**Looking through point defects in crystals that contain tungsten for the right change in volume per atom**

Goal: find a crystal among 11 point defects in crystals that contain tungsten with a change in volume per atom of -1.2 % ± 0.2 %. Each candidate gets its own r2SCAN+D3(BJ) run in GPAW.

From earlier calculations, the distance to the site's neighbours of each candidate is already known:

```
candidate   crystal structure                      defect  mean distance to neighbours (Å)
WMo3S8                   Imm2  Cr-doped, cell of 24 atoms                             2.33
WMoTeSe3                P-3m1                      25% In                             2.86
TaWSeS3                  P3m1  Sb-doped, cell of 24 atoms                             2.75
WSe2                 P6_3/mmc   C-doped, cell of 24 atoms                             2.02
NbWTeSe3                 P3m1  Bi-doped, cell of 24 atoms                             2.81
W2Te3Se                    Pm                      25% Nb                             2.83
NbWSe2S2                P-6m2                      25% Sb                             3.00
Ta2W2TeSe7                 Cm   I-doped, cell of 24 atoms                             2.79
W4Se5S3                    Pm                      25% Ta                             2.50
WS2                  P6_3/mmc   V-doped, cell of 24 atoms                             2.36
WMoTe2Se2                P3m1  Nb-doped, cell of 24 atoms                             2.66
```

The choice leans on earlier results for point defects in crystals that contain tungsten, where a larger distance to the site's neighbours has mostly meant a larger change in volume per atom.

1. Candidate 1 is I-doped Ta2W2TeSe7, with a change in volume per atom of 1.7 %.
2. The result is above the target, so the next candidate should have a smaller distance to the site's neighbours. Cr-doped WMo3S8 has 2.33 Å and comes out at -1.1 %.

That is the one. Finished after two runs.